Which of 14 crystals that contain magnesium has a band gap of 2.01 eV, within 0.30 eV? We answer this by calculating the band gap of one candidate after another with r2SCAN in VASP 6.6.1. Prior to these calculations, the structures were relaxed with PBEsol.

The candidates and their known mean atomic mass are as follows.

```
candidate             structure  mean atomic mass (u)
SrMg2Sb2                  P-3m1                  76.0
MgPbSeS                     R3m                  85.6
MgF2                       Pa-3                  20.8
MgZnSn2O6                    R3                  42.3
LiMgF3         cubic perovskite                  17.6
Ba3SrMg2P3Cl3                Cm                  62.3
MgVPBr                     Pmm2                  46.5
MgSnO2                   P2_1/m                  43.8
MgZnCd2S4                  P3m1                  55.3
MgS                      P6_3mc                  28.2
MgGa2O4                  spinel                  32.5
MgNiO2                     R-3m                  28.7
MgPbF4                   P4/mmm                  51.2
MgZnNi                     Imma                  49.5
```

The choice of candidates follows a trend from earlier results for crystals that contain magnesium: a higher mean atomic mass mostly comes with a smaller band gap.

For MgPbSeS, the first candidate, the band gap comes out as 1.07 eV. Since the result falls short of the target, the next candidate has a lower mean atomic mass. This is SrMg2Sb2 (76.0 u), which gives 1.26 eV. Linear estimation from the last two results points to a mean atomic mass of about 38.1 u. We take MgZnSn2O6, whose mean atomic mass of 42.3 u is the closest available, and obtain 2.62 eV. Drawing a straight line through the last two points gives a mean atomic mass of about 57.4 u for the target. MgZnCd2S4, with 55.3 u, is the nearest of those left and gives 2.21 eV. This crystal is therefore the one sought, found after four runs.